**Lattice parameter a of CdS (zinc blende) as a function of share of Cd replaced by Zn**

At which share of Cd replaced by Zn does the lattice parameter a of CdS (zinc blende) come to 5.44 Å? The answer is found by calculations with PET-OMat-S in UPET. A deviation of up to 0.02 Å is accepted. Runs are possible only at the following settings: 0, 25, 50, 75 and 100 %.

The starting setting is 50 %. The calculated value there is 5.69 Å.

The result lies above the target. The direction of change is not yet known. The next run, at 75 %, gives 5.57 Å.

The direction was right, but the step was too small. A run at 100 %, further along, follows. The result is 5.45 Å.

The result matches the target of 5.44 Å within the tolerance. No further runs are needed.